A crystal with a prescribed density of states near the Fermi level from among crystals of space group R-3m that contain aluminium

The question here is which of 11 crystals of space group R-3m that contain aluminium has a density of states near the Fermi level of 0.92 states/eV per atom, to within 0.01 states/eV per atom. I calculated the density of states near the Fermi level of the candidates one after another with LAK, using VASP 6.6.1. The structures used here had been relaxed with PBEsol in advance.

The candidates and their known mean atomic masses are shown in the table below.

\begin{tabular}{lr}
\hline
candidate & mean atomic mass (u) \\
\hline
GaAlSb2 & 85.1 \\
Ti2Al3 & 35.3 \\
Al3Cu2 & 41.6 \\
Al3Co2 & 39.8 \\
AlCo & 43.0 \\
AlCu4 & 56.2 \\
AlGaPt & 97.3 \\
AlGaAu & 97.9 \\
AlNi & 42.8 \\
GaAlAs2 & 61.6 \\
AlCu & 45.3 \\
\hline
\end{tabular}

Within crystals of space group R-3m that contain aluminium, earlier calculations show that the density of states near the Fermi level mostly moves against the mean atomic mass, such that a higher mean atomic mass means a lower density of states near the Fermi level. The search followed this trend. The first candidate was AlCu, for which I obtained a density of states near the Fermi level of 0.31 states/eV per atom. With the result too low, I selected Ti2Al3, which has a lower mean atomic mass of 35.3 u. It yielded 0.92 states/eV per atom. This crystal is therefore the one I was looking for.